To find the biaxial strain in the (0001) plane at which GaAlAs2 (P3m1) attains a volume per atom of 23.057 Å³, within 0.040 Å³, we performed a series of PET-OMat-S calculations with UPET 0.3.1. Since runs are possible only at -2.4, -1.6, -0.8 and 0 %, the answer is restricted to these values.

An initial calculation at 0 % yields 23.669 Å³.

It is known that stretching a crystal usually gives it more volume. As the current result was too high, this pointed to -0.8 % as the next setting, and the run there gave 23.365 Å³.

Drawing a straight line through the last two points suggests that the target is reached at roughly -1.61 %. At the nearest available setting, -1.6 %, the calculation yields 23.065 Å³.

This value lies within the tolerance, so the search was complete after three runs.